### Searching among crystals with the rutile structure for a wanted volume per atom

The task is to pick, from 12 crystals with the rutile structure, the one whose volume per atom is 9.71 Å³ within 0.60 Å³. We work through the candidates one by one, using PBE in VASP.

For every candidate, the mean atomic mass is already known. The table lists it.

\begin{tabular}{lr}
\hline
candidate & mean atomic mass (u) \\
\hline
RuSe2 & 86.34 \\
FeBr2 & 71.88 \\
SrF2 & 41.87 \\
GeS2 & 45.58 \\
Ti2N & 36.58 \\
Mg2B & 19.81 \\
CdF2 & 50.14 \\
PdF2 & 48.14 \\
GeSe2 & 76.86 \\
GeO2 & 34.88 \\
MgH2 & 8.77 \\
RuO2 & 44.36 \\
\hline
\end{tabular}

For crystals with the rutile structure, earlier results suggest that a higher mean atomic mass usually goes with a larger volume per atom. This helps us decide which candidate to try. The first candidate is PdF2, and its volume per atom comes out as 14.11 Å³. To bring the value down toward the target, we try Ti2N, with a lower mean atomic mass of 36.58 u. The result is 12.42 Å³. A linear estimate from the last two results suggests a mean atomic mass of about 18.04 u. Among the crystals still left, Mg2B is nearest, at 19.81 u. Its result is 17.61 Å³. The rule of thumb did not hold for Mg2B, whose result moved away from the target. Other things besides the mean atomic mass play a role, so the search goes on. We are above the target, so we go to MgH2, whose mean atomic mass of 8.77 u is lower. This gives 10.19 Å³. This lies within the tolerance, so the search ends with this crystal.